Screening crystals of space group I4_1/a for a target shear modulus

Which of 11 crystals of space group I4_1/a has a shear modulus of 54.58 GPa, within 3.00 GPa? The shear modulus is calculated for one candidate at a time with PBEsol in VASP. Earlier calculations give the following values of volume per atom for the candidates.

```
candidate,volume per atom (Å³)
CaTeO4,13.0
SnSiO4,9.8
AgIO4,13.5
ZrHfO4,10.9
GeSnO4,10.4
Li4AsH,14.8
LaAsO4,13.2
Li4PH,14.0
KTcO4,16.8
HfGeO4,10.2
NaIO4,13.9
```

Since earlier results for crystals of space group I4_1/a show a lower shear modulus mostly where the volume per atom is larger, the candidates are chosen with this in mind.

First comes AgIO4, whose shear modulus comes out as 12.62 GPa. Too low. Moving to a smaller volume per atom, the next choice is GeSnO4 (10.4 Å³), which yields 55.82 GPa. That is close enough to 54.58 GPa, so the search stops after two runs.